**Search over the biaxial strain in the (11-20) plane for a target strain normal to the plane of In2AsP (R3m)**

Calculations with MACE-MPA-0 in MACE 0.3.16 were used to establish the biaxial strain in the (11-20) plane at which In2AsP (R3m) attained a strain normal to the plane of 2.2 %, with a tolerance of 0.2 %. The grid of settings comprised -2.4, -1.2, +1.2 and +2.4 % only.

The initial setting was +2.4 %, giving -1.8 %. The value obtained so far was too low. Since a crystal that is stretched in a plane usually gets thinner across it, the next run used -1.2 %, which gave 1.0 %. A straight line through the last two runs reached the target at about -2.7 %. The nearest available setting was -2.4 %, which gave 2.1 %. This was within the tolerance, and the search ended.